### Biaxial strain in the (100) plane as a means of setting the volume per atom of KNaMg2As2 (P4mm)

The aim here is to find the biaxial strain in the (100) plane for which KNaMg2As2 (P4mm) has a volume per atom of 25.437 Å³, within 0.100 Å³, using PBE calculations in VASP. Runs are limited to -1.5, 0, +1.5 and +3 %, and no intermediate settings are available.

The initial calculation at +3 % yields 26.984 Å³. So far the value is too high. It is known that stretching a crystal usually gives it more volume. The search therefore moves to +1.5 %, which gives 26.312 Å³. From the last two runs, a linear estimate puts the target at roughly −0.5 %. The run at 0 %, the nearest available setting, gives 25.668 Å³. The change was in the right direction but too small, so we move further to −1.5 % and obtain 25.048 Å³. None of the available settings gives a result within the tolerance of the target value. The target, 25.437 Å³, lies between the results for −1.5 % and 0 %, which are adjacent settings. The closest result is 25.668 Å³, for 0 %, and a straight line between the two results meets the target at about −0.6 %.